# Setting the surface energy of SiC (Cm) through control of thickness of a film with (010) faces

The question addressed here is at which thickness of a film with (010) faces the surface energy of SiC (Cm) equals 1.17 J/m² to within 0.01 J/m². Calculations with PBE in GPAW are used to answer it. The available runs are restricted to the settings 4.2, 5.6, 7 and 8.4 Å.

Starting at 7 Å, the calculation returns 1.27 J/m². As the value is too high and its dependence on the setting is not yet known, the next run is placed at 5.6 Å. It gives 1.36 J/m². The last change went in the wrong direction. The next run is therefore placed on the other side, at 8.4 Å, and gives 1.17 J/m². The target of 1.17 J/m² is reached at 8.4 Å, where the result is 1.17 J/m², after three runs.